Choosing the biaxial strain in the (0001) plane at which ZrSiC2 (P3m1) attains a required in-plane stress

For ZrSiC2 (P3m1), which biaxial strain in the (0001) plane gives an in-plane stress of 6.11 GPa, within 0.60 GPa? We answer this with calculations in Quantum ESPRESSO, using PBEsol. A run may be requested at -2, -1, +1 and +2 %, but not at any other setting.

A first calculation at -2 % yields -6.85 GPa. The value so far is too low. Since more stretching needs more tensile stress, the next setting to try is -1 %, which gives -3.28 GPa. Drawing a straight line through the last two results, we expect the target at about +1.6 %. The nearest setting we can use is +2 %. It gives 5.77 GPa. The value lies inside the tolerance, so the search finishes with three runs.